PBEsol calculations in GPAW are used to find the strain along [0001] under uniaxial stress at which MgBe2N2 (P-3m1) has a basal-plane lattice thermal conductivity at 300 K of 48.92 W/(m K), to within 0.30 W/(m K). Runs are limited to -1, -0.5, 0, +0.5 and +1 %.

The first run, at 0 %, gives 47.42 W/(m K).

Too low. One run does not show which way to go, so a second run is made at -0.5 %: 48.75 W/(m K).

This is within the tolerance, so the search ends.